Tuning the density of Nb2N (P-31m) by share of N replaced by C

At which share of N replaced by C does the density of Nb2N (P-31m) reach 7.81 g/cm³, within 0.02 g/cm³? PBE calculations in VASP answer this. No setting other than 0, 33.3, 66.7 and 100 % can be run.

We start at 100 % and obtain 7.68 g/cm³. The first run used an end setting of the range and its result was too low, so only settings on one side remain. The next is 33.3 %, which gives 7.94 g/cm³.

From a straight line through the last two points, the target lies at about 67 %. At 66.7 %, the nearest available setting, the run gives 7.80 g/cm³. That meets the target 7.81 g/cm³ within the tolerance. Search complete after three runs.